Adjusting pressure to reach a chosen volume per atom in TiSiC2 (P6_3mc)

Using Quantum ESPRESSO with PBE, the search determines the pressure at which the volume per atom of TiSiC2 (P6_3mc) equals 11.32 Å³, within a tolerance of 0.04 Å³. Calculations are limited to a fixed set of settings, namely 0, 4, 8 and 12 GPa.

The first run, at 0 GPa, gives 11.81 Å³. The latest result is too high. The next setting is taken from the side indicated by the fact that pressure lowers the volume per atom, so the search proceeds to 4 GPa, where the value is 11.55 Å³. A linear estimate based on the last two runs gives about 7.5 GPa, and the run at the nearest available setting, 8 GPa, results in 11.32 Å³. With this, the target of 11.32 Å³ is met within the tolerance, and no further runs are needed.